The question was which of 8 films with (101) faces that contain nickel comes to a work function of 3.550 eV, within 0.020 eV. I calculated the work function one candidate at a time with r2SCAN in VASP 6.6.1. From earlier calculations, the mean nearest-neighbour distance of each candidate is already known, as the table below shows.

```
candidate      crystal structure    film  mean nearest-neighbour distance (Å)
TiNiSi4(101)              P4/mmm   6.3 Å                                 2.35
Zr2Ni(101)                I4/mcm   4.0 Å                                 2.50
NiSi(101)                 P4/mmm  10.1 Å                                 2.40
LaNi2As2(101)             I4/mmm  11.4 Å                                 2.46
TlNi2S2(101)              I4/mmm   3.6 Å                                 2.32
Ni2B(101)                 I4/mcm   6.4 Å                                 2.02
KNi2Se2(101)              I4/mmm  11.1 Å                                 2.49
NiMo2(101)                I4/mcm   3.7 Å                                 2.37
```

For films with (101) faces that contain nickel, earlier results show the mean nearest-neighbour distance and work function mostly move in opposite directions: where the mean nearest-neighbour distance is larger, the work function is mostly smaller. That guided the choice.

1. The search began with NiMo2(101), at 4.437 eV.
2. This was too high, which called for a larger mean nearest-neighbour distance. I chose Zr2Ni(101) at 2.50 Å, and the result was 3.548 eV.

This is therefore the crystal the search was meant to find, reached after two runs.